**Reaching a chosen maximum atomic spin moment in Mn3Ge (P6_3/mmc) by adjusting biaxial strain in the (10-10) plane**

For Mn3Ge (P6_3/mmc), we search for the biaxial strain in the (10-10) plane that yields a maximum atomic spin moment of 1.710 μB, allowing a deviation of 0.010 μB. Each trial is a calculation with PBE in GPAW. In answering it, we can draw only on calculations at 0, +1.2, +2.4 and +3.6 %, the settings at which runs are possible.

A first calculation at +3.6 % returns 1.837 μB. The first run already used a setting at one end of the available range, and its value came out too high. Only settings on one side of it are therefore left to try, so the search moves on to +1.2 %, which gives 1.716 μB. This meets the target of 1.710 μB within the tolerance, and so the search is finished.